### Finding the strain along [110] under uniaxial stress at which SiO2 (rutile) reaches a target volume per atom

For SiO2 (rutile), which strain along [110] under uniaxial stress brings the volume per atom to 7.46 Å³, within 0.01 Å³? We calculate it with LDA, using Quantum ESPRESSO 7.5. The settings we can actually compute are -3.6, -2.4, -1.2 and 0 %, and no others.

The first run, at 0 %, gives 7.60 Å³. We are too high at the moment. We know that stretching a crystal usually gives it more volume. That points to -2.4 %, which gives 7.46 Å³. That is within the tolerance, so the search stops here.